The aim was to find, among 8 crystals that contain niobium, one whose density is 5.3 g/cm³ to within 0.3 g/cm³, calculating candidates one after another with PET-MAD-S 1.6 in UPET. Below, each candidate is shown with its known mean atomic mass.

```
candidate           mean atomic mass (u)
Nb6PtRh (P4/mmm)                  106.93
ZrHf2TaNbN5 (Imm2)                 79.21
Ti3NbSi4 (Pmmm)                    43.61
NbMoS4 (Pmn2_1)                    52.85
TaNbAs2 (P3m1)                    105.92
NbAl4Mo (P2)                       49.46
NaLiTaNbO6 (R3)                    39.98
Hf2NbMoN4 (P-6m2)                  75.23
```

Among crystals that contain niobium, a higher mean atomic mass has mostly gone with a higher density in earlier results, and this guides which candidate to try. For Ti3NbSi4, the first candidate, the density is 4.9 g/cm³. This is too low, so we turned to a crystal with a higher mean atomic mass: NbAl4Mo, whose mean atomic mass is 49.46 u, gives 5.2 g/cm³. The result falls within the tolerance, so this is the crystal the search was looking for.